At which biaxial strain in the (0001) plane does the strain normal to the plane of Si3Ge (P3m1) reach -0.755 %, within 0.080 %? This is answered here by calculations with Tersoff in LAMMPS 22 Jul 2025. The data set covers the settings -1.6, -0.8, +0.8 and +1.6 % and no others.

A first calculation at -1.6 % yields 0.837 %. The value so far is too high. Since a crystal that is stretched in a plane usually gets thinner across it, the next setting to try is +0.8 %, which gives -0.388 %. A straight line through the last two runs reaches the target at about +1.52 %. The nearest available setting is +1.6 %, which gives -0.757 %. That result is close enough to the target of -0.755 %, and no further runs are needed.

Each run mentioned above appears in the table below, listed in the order of execution.

```
strain (%)  normal strain (%)
-1.6                    0.837
0.8                    -0.388
1.6                    -0.757
```